We search 13 crystals of four elements for a shear modulus of 39 GPa, within 4 GPa, calculating one candidate at a time with LDA in the unnamed plane-wave code.

Known from earlier work, the volume per atom of each candidate is shown below.

```
candidate	structure	volume per atom (Å³)
InNiCuPd	Pmmm	13.439
Sc3GaInN5	R3m	10.785
SiGe2SnO8	Cmm2	9.409
ZrHfAs3Se	P4mm	18.353
ThHfSi2O8	I-4m2	11.762
GaInSeS	R3m	24.039
AlGa4In3P8	R3m	21.529
CoNiPd2Ge4	Pm	14.017
LaLuAl2O6	P4/mmm	9.950
Sr2TiNbO6	P4/mmm	12.069
MgZnAl4O8	F-43m	9.192
Ga3InSbP3	R3m	22.707
LaAl2BiO6	P4/mmm	10.368
```

Within crystals of four elements, earlier results link a larger volume per atom to a lower shear modulus in most cases. This points the search to the next candidate. The calculation for ZrHfAs3Se, the first candidate, gives 69 GPa. To lower the result, we choose Ga3InSbP3, whose volume per atom of 22.707 Å³ is larger. The calculation gives 41 GPa. With a value this close to the target of 39 GPa, this crystal is the answer, found after two runs.